The target is a band gap of 1.035 eV, with a tolerance of 0.200 eV, among 12 crystals that contain germanium. Each candidate is calculated separately with HSEsol in VASP 6.6.1. Before these calculations, the structures had been relaxed with r2SCAN. The following list gives the mean atomic mass of each candidate, known in advance.

<table>
<tr><th>candidate</th><th>structure</th><th>mean atomic mass (u)</th></tr>
<tr><td>SiGe4</td><td>I-4m2</td><td>63.72</td></tr>
<tr><td>Ge3Sn</td><td>P-4m2</td><td>84.15</td></tr>
<tr><td>TiGeO4</td><td>P312</td><td>30.75</td></tr>
<tr><td>GeSnTeSe</td><td>R3m</td><td>99.48</td></tr>
<tr><td>CdCu2GeTe4</td><td>I-4</td><td>102.82</td></tr>
<tr><td>Ti2GeSnO8</td><td>P3</td><td>34.59</td></tr>
<tr><td>SiGe</td><td>Pmm2</td><td>50.36</td></tr>
<tr><td>ZnCu2GeSe4</td><td>I-42m</td><td>72.62</td></tr>
<tr><td>CdAg2GeTe4</td><td>I-42m</td><td>113.90</td></tr>
<tr><td>ScGe3H3O6</td><td>R3m</td><td>27.84</td></tr>
<tr><td>Si11Ge5</td><td>Pm</td><td>42.01</td></tr>
<tr><td>Mg2Ge</td><td>antifluorite</td><td>40.41</td></tr>
</table>

Earlier results for crystals that contain germanium show that those with a higher mean atomic mass mostly have a smaller band gap. That guides the choice of the next candidate. The search begins with ScGe3H3O6, which gives 2.947 eV. That is too high, so the next pick has a higher mean atomic mass: SiGe4, with 63.72 u. It gives 0.881 eV. That is within the tolerance, so this crystal is the one being looked for.